Which of these 15 crystals of space group Fm-3m has a longitudinal speed of sound of 7.06 km/s, within 0.20 km/s? I calculated the longitudinal speed of sound with SevenNet-0 in SevenNet 0.13.0, one candidate at a time.

Earlier calculations already give the mean nearest-neighbour distance for all candidates. Here they are:

| candidate | mean nearest-neighbour distance (Å) |
|---|---|
| Li3Y | 3.133 |
| HfFeIr6 | 2.753 |
| Ba2TiTaO6 | 2.208 |
| Cs2LiLaI6 | 3.276 |
| Na2NbSbO6 | 2.155 |
| BaCaZr2O6 | 2.280 |
| Ba2ZrTaO6 | 2.240 |
| La2VCuS6 | 2.490 |
| Ba2HfTaO6 | 2.240 |
| Ca6SnPbO2 | 2.631 |
| Cs2LiLaF6 | 2.434 |
| Ca2MgSO6 | 1.927 |
| Ca2TiRuO6 | 2.108 |
| Rb2CdHgF6 | 2.453 |
| Ba2TaAlO6 | 2.173 |

The choice follows a trend seen earlier among crystals of space group Fm-3m, where a larger mean nearest-neighbour distance mostly goes with a lower longitudinal speed of sound.

I began with Na2NbSbO6 and got 7.96 km/s.

Too high. I moved to BaCaZr2O6, whose mean nearest-neighbour distance is larger at 2.280 Å, and got 7.31 km/s.

That is too high, so next is a crystal with a larger mean nearest-neighbour distance: Cs2LiLaF6, with 2.434 Å. It gives 3.13 km/s.

After three runs, the search ends without a match. Going by the results so far and the rule I used to pick candidates, the crystal I am after should have a mean nearest-neighbour distance between 2.280 Å and 2.434 Å, but none of the untried candidates falls in that range. The closest I got was BaCaZr2O6, at 7.31 km/s.